The question addressed is which pressure brings the lattice parameter c of YRu2Si2 (I4/mmm) to 9.480 Å, within 0.010 Å. Answers are obtained from RPBE calculations carried out in GPAW. Calculations are available only at the following settings: 0, 4, 8 and 12 GPa.

At 0 GPa, the initial calculation yields 9.667 Å.

The result up to this point is too high. Given that pressure usually shortens the lattice parameters, the setting 8 GPa is examined next. It gives 9.485 Å.

With this result inside the tolerance, the search is complete after two runs.